The target is a density of 9.812 g/cm³ for Ga5Co2Ru3 (R-3m), with a tolerance of 0.030 g/cm³. The setting to be varied is the biaxial strain in the (0001) plane. All runs use PBE in VASP. Calculations are available only at the following settings: -1.5, 0, +1.5 and +3 %.

A first calculation at 0 % yields 9.678 g/cm³. The current value is too low. We recall that stretching a crystal usually lowers its density. This points to -1.5 % as the next setting, and the calculation gives 9.832 g/cm³. This lies within the tolerance of the target, so the search ends. By interpolation, the setting for exactly 9.812 g/cm³ is about -1.31 %.